Finding the pressure that gives Cu2O (Pn-3m) a target volume per atom

At what pressure does Cu2O (Pn-3m) reach a volume per atom of 12.47 Å³, to within 0.06 Å³? To find out, we run PBE calculations in the unnamed code at several settings. The set of settings that can be run is fixed to -2, -1, 0, 0.3, 0.7, 1.5, 3, 7.5 and 10 GPa.

At −2 GPa, the first calculation comes out at 13.49 Å³. The current result is too high. It is known that pressure lowers the volume per atom, so the search continues with 0.7 GPa. This gives 13.16 Å³. The last two results, joined by a straight line, point to about 6.35 GPa. Running at the nearest available setting, 7.5 GPa, gives 12.49 Å³. This meets the target within the tolerance. The search took three runs in total.